At which pressure does CdSe (wurtzite) attain a lattice parameter a of 4.101 Å, within 0.009 Å? The question was addressed by a series of Stillinger-Weber calculations in LAMMPS. Only the settings 0, 2, 4, 6 and 8 GPa can be used for the runs.

The first run, at 6 GPa, gave 4.141 Å. As the result is too high and pressure usually shortens the lattice parameters, the search was moved accordingly. With 8 GPa, 4.103 Å was obtained. The required value of 4.101 Å is reproduced within the tolerance. No further settings were tried.